Question: at which share of P replaced by As does the mean nearest-neighbour distance of AlGa3P4 (P-43m) reach 2.409 Å, within 0.005 Å? Answered with PBEsol calculations in VASP 6.6.1. Runs are limited to 0, 25, 50, 75 and 100 %.

The first run, at 25 %, gives 2.374 Å. This is too low, but one point gives no direction. Trying 50 %, which gives 2.391 Å. The last two points put the target near 76 % on a straight line. Run at 75 %, the nearest available, gives 2.407 Å. This is within the tolerance, so the search ends.